Task: among 13 crystals of space group P6_3mc, find one with a maximum zone-centre phonon frequency without LO shift of 277.0 cm⁻¹, within 20.0 cm⁻¹. I compute one candidate at a time, using MACE-MPA-0 in MACE.

The volume per atom of every candidate is already known from earlier calculations. I list them here.

| candidate | volume per atom (Å³) |
|---|---|
| CoAgO2 | 10.98 |
| MgZn4O5 | 12.36 |
| SrSnSe3 | 29.66 |
| ZrAlWC | 14.88 |
| LaAuPb | 27.58 |
| AlInCO | 13.03 |
| NbCrAlC | 12.99 |
| TiAlMoC | 13.35 |
| AlIn2N3 | 14.24 |
| NbAlWC | 13.81 |
| MnPbS3 | 20.43 |
| BaGeO3 | 14.95 |
| SiSn | 27.34 |

My choice follows earlier results for crystals of space group P6_3mc, in which the maximum zone-centre phonon frequency without LO shift is mostly lower where the volume per atom is larger.

I start with CoAgO2. Its maximum zone-centre phonon frequency without LO shift comes out at 476.6 cm⁻¹. Too high. Moving to a larger volume per atom, the next choice is MnPbS3 (20.43 Å³), which yields 312.0 cm⁻¹. The result is above the target, so the next pick has a larger volume per atom. That is SiSn, with 27.34 Å³, and it gives 306.7 cm⁻¹. That is above the target. Next is LaAuPb, with a larger volume per atom of 27.58 Å³. Result: 120.1 cm⁻¹. The search did not find the crystal. I expect its volume per atom to be between 27.34 Å³ and 27.58 Å³, given the results so far and the rule that guided the search. No untried candidate lies in that window. The nearest was SiSn, at 306.7 cm⁻¹.